Let us ask at what strain along [001] under uniaxial stress the volume per atom of Zn5Te2Se3 (Imm2) equals 25.19 Å³, allowing a tolerance of 0.01 Å³. The answer comes from calculations with PBE+D3(BJ), made in CP2K. Only a discrete set of settings can be examined here, namely -1, 0, +1 and +2 %.

At +1 %, the starting point, the result is 25.12 Å³. It helps here to recall that stretching a crystal usually gives it more volume. The value obtained so far is too low, so the next run uses +2 %, on the side this indicates, and yields 25.19 Å³. The result meets the target of 25.19 Å³ within the tolerance, which ends the search after two runs.